This record addresses the following question: at which share of O replaced by S does the maximum gap near the Fermi level of MgAl2O4 (Cmcm) reach 7.20 eV, within 0.09 eV? The answer is determined by calculations with HSE06 in the unnamed code. Results exist for the settings 0, 2.5, 4.17 and 6.25 % only. Intermediate settings were not computed.

At 2.5 %, the initial calculation yields 6.21 eV. As the result falls short of the target and its dependence is not yet known, a further run is made at 0 %. It gives 7.18 eV. With this result the target of 7.20 eV is met within the tolerance, and the search ends.